At which share of Ge replaced by C does the lattice parameter a of Si4Ge3Sn (P3m1) come to 4.07 Å, within 0.03 Å? This is determined by calculations with GFN1-xTB in tblite. The available settings are limited to 0, 33.3, 66.7 and 100 %, and no runs are possible in between.

At 66.7 %, the first calculation yields 3.64 Å. The value falls short of the target. To establish which way to go, a run at 0 % follows. It gives 4.05 Å. This is within tolerance of the target, and the search ends.